The goal is a band gap of 0.63 eV, within 0.01 eV, for InP (zinc blende), and the setting we vary is the shear strain between [001] and [110]. All runs use PBEsol+D3 in SIESTA. Runs are only possible at the following settings: 0, +2.25, +4.5 and +6.75 %.

Starting from +4.5 %, the result is 0.53 eV. This is too low, and a single run does not tell us which way to go, so a second run is made at 0 %. It gives 0.71 eV. A straight line through the last two runs reaches the target at about +2.0 %. The nearest available setting is +2.25 %, and it gives 0.63 eV. With that, the result sits within the tolerance of the target, and the search closes after three runs.